The aim was a density of 2.342 g/cm³ for Na4BrCl3 (Pm-3m), to within 0.009 g/cm³, by adjusting the biaxial strain in the (001) plane. The calculations used PBEsol in VASP. Runs are possible at 0, +1.5, +3 and +4.5 % and at no other settings.

At 0 %, the calculation gives 2.517 g/cm³.

Because stretching a crystal usually lowers its density, and the current value is too high, the appropriate next step is +1.5 %. The run there gives 2.458 g/cm³.

A straight line through the last two runs reaches the target at about +4.4 %. The nearest available setting is +4.5 %, which gave 2.343 g/cm³.

With the result inside the tolerance, the search stops at this point.